### Among crystals of three elements, a crystal with the wanted maximum zone-centre phonon frequency without LO shift

Which of these 13 crystals of three elements has a maximum zone-centre phonon frequency without LO shift of 622.40 cm⁻¹, to within 20.00 cm⁻¹? We work through them one at a time with PET-OMat-S in UPET. The table below lists the mean nearest-neighbour distance of each candidate, taken from earlier calculations.

| candidate | mean nearest-neighbour distance (Å) |
|---|---|
| Ru6SiGe (P4/mmm) | 2.66 |
| Lu2AgGe2 (P4/mbm) | 2.72 |
| FeCo2Pd2 (R3m) | 2.54 |
| Ga3InN4 (P3m1) | 1.98 |
| Zr2RuC (P6_3/mmc) | 2.44 |
| Al5As3P2 (R3m) | 2.43 |
| CrMo7N8 (P3m1) | 2.14 |
| FeCoNi (C2/m) | 2.48 |
| Na3PSe4 (I-43m) | 2.53 |
| In4AuPd (P4/mmm) | 2.82 |
| Zr2InSe3 (P-3m1) | 2.84 |
| Ba6Pt5O15 (R32) | 2.20 |
| Fe2Co3Ni2 (I4mm) | 2.47 |

For crystals of three elements, earlier results show a maximum zone-centre phonon frequency without LO shift that is mostly lower where the mean nearest-neighbour distance is larger. We let this guide which candidate to try.

We begin with Ga3InN4 and obtain 681.69 cm⁻¹.

Above target, so we go to CrMo7N8, whose mean nearest-neighbour distance is larger at 2.14 Å. Result: 627.41 cm⁻¹.

The result lies within the tolerance, so this crystal is the one we wanted.